Here is the search for a formation energy of -0.402 eV/atom, within 0.040 eV/atom, among 13 crystals that contain sulfur. Each candidate was calculated in turn with PBEsol in GPAW.

The mean atomic mass was already known for every candidate, as listed below.

| candidate | mean atomic mass (u) |
|---|---|
| WMoSO9 (P2/m) | 38 |
| CdZnS2 (Cm) | 60 |
| CoS2 (Pa-3) | 41 |
| Pb8Se5S3 (P2/m) | 134 |
| Ir3Sn2S2 (R-3m) | 125 |
| Al2Ag2SeS3 (C2) | 56 |
| Ga2S3 (Cc) | 47 |
| Cd2Sn2TeSe2S (Pmm2) | 97 |
| Ba2TeS5 (Cmm2) | 70 |
| ZrCuAgHgS4 (I-4) | 74 |
| CdHgSnSe2S2 (C2) | 93 |
| CaMgS2 (Fd-3m) | 32 |
| CdSe4S (Pmn2_1) | 77 |

To choose, I relied on what earlier results show for crystals that contain sulfur: where the mean atomic mass is higher, the formation energy is mostly higher too.

The first candidate was CoS2, and its formation energy came out as -0.531 eV/atom. Too low, so I picked Ga2S3, whose mean atomic mass of 47 u is higher. Its result was -0.682 eV/atom. Contrary to the rule of thumb, Ga2S3 ended up further from the target, so other things besides the mean atomic mass matter too. To bring the value up, I chose Ba2TeS5, with a higher mean atomic mass of 70 u, and it gave -1.136 eV/atom. For Ba2TeS5 the result went the opposite way from what the mean atomic mass suggested, so the mean atomic mass is not the only factor. Since the result was too low, I moved to a crystal with a higher mean atomic mass, Ir3Sn2S2 (125 u), and got -0.312 eV/atom. To bring the value down, I chose Cd2Sn2TeSe2S, with a lower mean atomic mass of 97 u, and it gave -0.388 eV/atom. Since this is within the tolerance, this crystal is the answer, found after five runs.